A target band gap among crystals of space group C2 that contain sulfur

Among 8 crystals of space group C2 that contain sulfur, which one reaches a band gap of 3.825 eV within 0.100 eV? The band gap is calculated for a single candidate at a time, using HSE06 in the unnamed plane-wave code. The following table summarises what earlier calculations tell us about the mean nearest-neighbour distance of each candidate.

\begin{tabular}{lr}
\hline
candidate & mean nearest-neighbour distance (Å) \\
\hline
Li2Al2SeS3 & 2.320 \\
ZnAu2SiSe2S2 & 2.290 \\
In2Cu2SeS3 & 2.390 \\
Cu2B2Te3S & 2.164 \\
Li2Ga2SeS3 & 2.337 \\
Al2Cu2SeS3 & 2.296 \\
Ga4Cu2P2Se3S & 2.358 \\
Sc2BiSbS4 & 2.590 \\
\hline
\end{tabular}

To choose the next candidate, we rely on a trend seen in earlier results for crystals of space group C2 that contain sulfur: a larger mean nearest-neighbour distance mostly comes with a smaller band gap.

Our first choice is Li2Al2SeS3. Its band gap is 4.358 eV. The result is above the target, so we pick a crystal with a larger mean nearest-neighbour distance. Ga4Cu2P2Se3S, at 2.358 Å, gives 1.333 eV. A straight line through the last two results puts the target at a mean nearest-neighbour distance of about 2.327 Å. Of the candidates left, Li2Ga2SeS3 comes nearest (2.337 Å), and it gives 3.885 eV. Li2Ga2SeS3 meets the target with 3.885 eV, after three runs.